Runs with r2SCAN in VASP 6.6.1 are to find the share of Mg replaced by Cd at which the band gap of MgO (rock salt) is 5.763 eV, within 0.300 eV. The settings are limited to 0, 25, 50 and 75 %.

First run at 75 %: 0.441 eV. Value too low at the extreme setting of the first run. That leaves settings on one side only. Next: 50 %, giving 1.009 eV. The last step helped but fell short, so 0 % is next, giving 5.729 eV. That meets the target of 5.763 eV within tolerance after three runs. Search complete.